For BN (single layer), the share of B replaced by Al is sought at which a band gap of 4.592 eV is obtained, with a tolerance of 0.080 eV. All runs were carried out with PBEsol in VASP. The set of settings for which runs are possible is limited to 0, 25, 50, 75 and 100 %.

The search is started at 50 %, which yields 3.355 eV. A second run is required because the first value lies below the target and a single point does not indicate the direction. At 75 %, 3.003 eV is obtained.

The last change moved the result away from the target. The setting is therefore changed in the opposite direction, to 0 %, which gives 4.632 eV. The target value, 4.592 eV, is thus reached within the tolerance, and the search was stopped.